A crystal is sought among 16 crystals of space group I4mm whose mean nearest-neighbour distance lies within 0.0300 Å of 2.0397 Å. The candidates are calculated in turn with PBEsol, run in GPAW.

The search is guided by the mean atomic mass, which is known for all candidates:

```
candidate       mean atomic mass (u)
Ta3NbGe4Bi2Sb2                132.31
CoNiRuSi6                      43.02
Cs2SnI5Cl                     117.16
BaBiS2Br                       98.07
BaIn2AgPd                     116.25
LaRhSi3                        65.22
NaIrSi3                        59.89
InNiSi                         67.20
LaYCuS4                        59.94
CaCuSnO4                       40.90
GaCuSn                         83.99
Cs2SnPbBrCl5                   84.89
Cu2Au2SnSb                    126.92
SrPCl                          51.35
Ca4BiAs                        74.04
Na4Ag4Te2SeS                   74.14
```

The choice is guided by a trend seen in earlier results for crystals of space group I4mm: where the mean atomic mass is higher, the mean nearest-neighbour distance is mostly larger. The calculation for NaIrSi3, the first candidate, gives a mean nearest-neighbour distance of 2.5098 Å. This is too high, so a crystal with a lower mean atomic mass is taken next: CaCuSnO4, with 40.90 u. It gives 2.0429 Å. Since this value is within the tolerance of the target, the crystal is the one sought, found after two runs.